### Which pressure gives ZnCuSn2O4 (P4mm) the wanted lattice parameter c

The target is a lattice parameter c of 7.5136 Å for ZnCuSn2O4 (P4mm), within 0.0300 Å, and the setting to find is the pressure. The runs used r2SCAN+rVV10 in the unnamed code. Settings other than 0, 2, 4, 6 and 8 GPa cannot be run.

I started at 0 GPa, which gives 7.7974 Å. The value so far is too high. Since pressure usually shortens the lattice parameters, the next run was 2 GPa, which gave 7.5714 Å. The value moved toward the target but did not reach it. At 6 GPa, further along, it is 7.2836 Å. The target lies between the results at 2 GPa and 6 GPa, so the next run is at 4 GPa, between them. It gives 7.4096 Å. The search ends without a setting inside the tolerance. 2 GPa and 4 GPa are neighbours, and 7.5136 Å falls between their results, yet both miss it. 2 GPa comes closest with 7.5714 Å. Interpolating linearly between the two gives about 2.7 GPa for 7.5136 Å.